## Which biaxial strain in the (001) plane brings CaO (rock salt) to the wanted density?

We look for the biaxial strain in the (001) plane at which the density of CaO (rock salt) reaches 3.17 g/cm³, within 0.01 g/cm³, and answer this with r2SCAN calculations in VASP. We restrict the search to 0, +1.2, +2.4 and +3.6 %, since the setup allows runs at these settings only.

At +2.4 %, the first calculation yields 3.23 g/cm³.
The current value is too high, and stretching a crystal usually lowers its density. The next run therefore uses +3.6 % and returns 3.17 g/cm³.
The result matches 3.17 g/cm³ within the tolerance, and the search stops after two runs.